### Candidates from crystals that contain zinc with a target minimum direct gap

One candidate at a time, the minimum direct gap of 12 crystals that contain zinc is calculated with LDA (VWN) in FLEUR MaX-R8.1 until one comes to 2.1 eV, within 0.1 eV. The structures used here come from an earlier relaxation with r2SCAN.

For all candidates, the mean atomic mass is known beforehand:

\begin{tabular}{lrr}
\hline
candidate & structure & mean atomic mass (u) \\
\hline
ZnGeP2 & I-42d & 49.99 \\
Zn2GaCuS4 & I-42m & 49.03 \\
ZnGeO3 & Pnma & 37.20 \\
ZnSe & zinc blende & 72.18 \\
ZnIn2SnO6 & R3 & 50.97 \\
Zn3HgS4 & P3m1 & 65.62 \\
ZnSe & P4\_2/mnm & 72.18 \\
Zn2AlCuS4 & I-42m & 43.69 \\
Ca3ZnO4 & Imm2 & 31.20 \\
LaZnPO & R-3m & 62.82 \\
Mg2ZnCdSeS3 & Cm & 50.19 \\
ZnHgS2 & P6\_3mc & 82.52 \\
\hline
\end{tabular}

Trend from earlier results, limited to crystals that contain zinc: higher mean atomic mass, mostly smaller minimum direct gap. Candidates are picked accordingly.

First calculated: Zn2AlCuS4, at 1.6 eV.

The result falls short of the target. Next is a crystal with a lower mean atomic mass, Ca3ZnO4 (31.20 u), which gives 2.1 eV.

Ca3ZnO4 gives 2.1 eV, which meets the target of 2.1 eV. The search took two runs.